For MoTeSe (R3m), the band gap should reach 0.71 eV, give or take 0.01 eV. The setting varied is the biaxial strain in the (0001) plane, and each run uses r2SCAN in VASP. Each crystal structure had first been relaxed with PBE+D3(BJ), and these calculations build on that. Runs are available only at the following settings: -2.4, -1.2, 0, +1.2 and +2.4 %.

Starting at +2.4 %, the calculation gives 0.55 eV.
A first run at the edge of the range gave too low a value. There is nothing further out to try, so the search moves inward to +1.2 %, which yields 0.62 eV.
Drawing a straight line through the last two results puts the target near -0.3 %. The closest setting on offer is 0 %, and it gives 0.66 eV.
A linear estimate based on the last two runs suggests -1.5 %. Since -1.2 % is the nearest setting available, that is where the next run goes. It gives 0.71 eV.
The result lies within the tolerance, and the search is finished.